The question is which of 10 crystals that contain lanthanum has a maximum zone-centre phonon frequency without LO shift of 749 cm⁻¹, to within 20 cm⁻¹. The maximum zone-centre phonon frequency without LO shift is calculated for one candidate at a time with the chgnet package at the CHGNet 0.3.0 level.

Earlier calculations give the volume per atom of each candidate, as listed in the table below.

| candidate | structure | volume per atom (Å³) |
|---|---|---|
| LaScCdO4 | I4mm | 14.6 |
| LaLuAl2O6 | I-42m | 10.6 |
| La2NiSnO6 | P2_1/c | 13.3 |
| LaGa2 | P6/mmm | 23.8 |
| La2NiHgO6 | R-3 | 13.2 |
| LaLu2AlO6 | Amm2 | 12.9 |
| La2AlNiO6 | P4/mmm | 11.3 |
| LaAl2SbO6 | R32 | 11.0 |
| LaScAl2O6 | I-42m | 10.4 |
| LaNi2 | P6/mmm | 18.9 |

The choice is guided by earlier results for crystals that contain lanthanum, in which the maximum zone-centre phonon frequency without LO shift is mostly lower where the volume per atom is larger.

The calculation for LaAl2SbO6, the first candidate, yields 679 cm⁻¹. The next candidate, LaScAl2O6, has a smaller volume per atom, namely 10.4 Å³, since the last result was too low. Its value is 737 cm⁻¹. This crystal therefore meets the requirement, and the search is complete.